We now ask at which biaxial strain in the (0001) plane the band gap of PtSnS4 (P3m1) reaches 0.743 eV, to within 0.010 eV, and we answer this with calculations using rev-vdW-DF2 in Quantum ESPRESSO. We should keep in mind that runs are possible only at -3, -2, -1 and 0 %.

The search opens with a run at 0 %, which gives 0.665 eV. The first run was made at one end of the range of settings, and its value came out too low. Only settings on one side of it are left to try, so we turn next to -2 %, which gives 0.810 eV.

A straight line through the last two runs reaches the target at about -1.1 %. The nearest available setting is -1 %, which gives 0.740 eV. The result therefore lies close enough to the target of 0.743 eV, and we stop after three runs.

All of the runs described above appear in the table below, which keeps them in the order in which they were made.

```
strain (%)  band gap (eV)
0                   0.665
-2                  0.810
-1                  0.740
```